**Finding a wanted effective hole mass among crystals of three elements**

Which of 16 crystals of three elements has an effective hole mass of 0.42 mₑ, to within 0.06 mₑ? We calculate the effective hole mass one candidate at a time with WC in GPAW.

Here are the band gaps of the candidates, from calculations done before.

| candidate | structure | band gap (eV) |
|---|---|---|
| Mg3AsP | Pmm2 | 1.2 |
| Ca2MgS3 | P-3m1 | 2.4 |
| ScTaO4 | Cmmm | 2.5 |
| Si5PbC6 | P31m | 2.1 |
| ScBN2 | P3m1 | 2.0 |
| LuGaO3 | cubic perovskite | 3.0 |
| GaAlSb2 | R3m | 0.3 |
| GaInO3 | P6_3/mmc | 1.4 |
| MgCd2S3 | P3m1 | 1.5 |
| ZnAl2S4 | spinel | 2.4 |
| AlIn3P4 | P-43m | 1.2 |
| Rb3BrO | Pm-3m | 0.5 |
| Ga3As2P | P3m1 | 0.7 |
| Al3As2P | P3m1 | 1.3 |
| YAlN2 | R-3m | 0.6 |
| AlGa4As5 | I-4 | 0.7 |

For crystals of three elements, earlier results suggest that the band gap and the effective hole mass tend to rise together. That helps in choosing which candidate to try.

We start with Al3As2P, which gives 0.27 mₑ. The result is below the target. Next is MgCd2S3, with a larger band gap of 1.5 eV, which gives 0.39 mₑ. This is the crystal we were after, which ends the search after two runs.